**Tuning the mean nearest-neighbour distance of Sr3SiO (Pnma) by thickness of a film with (001) faces**

Find the thickness of a film with (001) faces at which Sr3SiO (Pnma) has a mean nearest-neighbour distance of 2.6455 Å, within 0.0030 Å. The runs use r2SCAN in the unnamed plane-wave code. The available settings are limited to 3.5, 7, 10.6 and 14.1 Å.

We begin at 3.5 Å and obtain 2.5756 Å. Since the first run sat at the end of the range and came out too low, the search can move in one direction only. Step: 10.6 Å, giving 2.6361 Å.

Right direction, but not far enough. Going on to 14.1 Å gives 2.6446 Å. Close enough to 2.6455 Å, within the tolerance. Done.